### Searching crystals of space group C2/m for a wanted Debye temperature

The task: find, among 11 crystals of space group C2/m, one with a Debye temperature of 198 K, to within 20 K. Each candidate is calculated separately with SevenNet-0 in SevenNet.

We already know the volume per atom of every candidate from earlier calculations. Here they are.

| candidate | volume per atom (Å³) |
|---|---|
| Al4SiO8 | 9.805 |
| Al4GeO8 | 10.204 |
| TaW6 | 16.444 |
| Mg5Cu2O7 | 9.586 |
| Al4SnO8 | 10.882 |
| Ba2LaVO6 | 15.620 |
| Na3Ti2CoO6 | 10.827 |
| Lu2AlGaO6 | 11.201 |
| ZrHf5N6 | 11.788 |
| MnFe6 | 11.185 |
| HfTi6N7 | 9.941 |

Among crystals of space group C2/m, earlier results link volume per atom and Debye temperature: those with a larger volume per atom mostly have a lower Debye temperature. This helps us pick.

The search begins with Na3Ti2CoO6, which gives 500 K.

Since the result is too high, we choose a crystal with a larger volume per atom. This is Ba2LaVO6, at 15.620 Å³. Its result is 282 K.

This is too high. So the next crystal should have a larger volume per atom. We take TaW6, with volume per atom 16.444 Å³. It gives 186 K.

The result is within the tolerance of the target. We have found the crystal.